This search concerns ZrHfO4 (I4_1/a) and its volume per atom. The target is 11.402 Å³, with a tolerance of 0.020 Å³. The setting to vary is the biaxial strain in the (001) plane, and the runs use MACE-MPA-0 in MACE. Calculations are available only at -1, -0.5, 0, +0.5 and +1 %.

We begin with a run at 0 %. This gives 11.540 Å³. The last value was too high. It is known that stretching a crystal usually gives it more volume. We therefore try -0.5 %. With this setting the result is 11.451 Å³.

A linear estimate from the last two runs puts the target near -0.78 %. The closest setting that can be used is -1 %. The run there gives 11.363 Å³. Between -1 % and -0.5 % the result passes the target of 11.402 Å³. Neither of these neighbouring settings lands within the tolerance. There is no further setting between them. The closest is -1 %, giving 11.363 Å³. Linear interpolation places the target at about -0.78 %.